The aim is to find a crystal among 11 crystals that contain cadmium whose band gap is 0.16 eV, accurate to 0.04 eV. Candidates are run one at a time with LDA in GPAW. For the structures, we used geometries relaxed with PBEsol.

The mean atomic mass of all candidates is already available, as shown in the following table.

| candidate | mean atomic mass (u) |
|---|---|
| Na2CdSe2 (Ibam) | 63.27 |
| Zn3CdTe4 (Cm) | 102.37 |
| Cd2TeS (P3m1) | 96.12 |
| Cd2TeSe (R-3m) | 107.85 |
| Cd4HgSe4S (R3m) | 99.82 |
| BaCdPb2 (Amm2) | 166.03 |
| CdPb2Te2S (P-3m1) | 135.68 |
| MgZn2CdO4 (Amm2) | 41.43 |
| ZnCd3Se2S2 (P3m1) | 78.08 |
| CdSeO3 (Pnma) | 47.88 |
| MgCd5TeSe5 (Cm) | 92.40 |

Earlier results for crystals that contain cadmium show that those with a higher mean atomic mass mostly have a smaller band gap, which guides the choice.

A first calculation, for ZnCd3Se2S2, yields a band gap of 0.48 eV. This is above the target, so we move to a crystal with a higher mean atomic mass, namely MgCd5TeSe5 (92.40 u), which gives 0.45 eV. Too high, then, so we look for a higher mean atomic mass and pick Zn3CdTe4 (102.37 u). The result is 0.84 eV. Against the rule of thumb, Zn3CdTe4 ends up further from the target. The mean atomic mass is therefore only part of the picture, and the search continues. Since the value is too high, a crystal with a higher mean atomic mass comes next. That is CdPb2Te2S, at 135.68 u, and it yields 0.15 eV. This is the crystal we were looking for, so the search ends here.